I search for the share of Pb replaced by Ge at which the lattice parameter a of ZnPbO2 (single layer) comes to 3.944 Å, accepting a deviation of 0.007 Å. Each run is a PBE calculation in GPAW 26.7.0. Runs are only possible at 0, 25, 50, 75 and 100 %.

The first run, at 0 %, gives 3.983 Å. Starting from the extreme setting gave a value that is too high, so I move inward to 25 %. The result is 3.944 Å. With this I have met the target of 3.944 Å after two runs.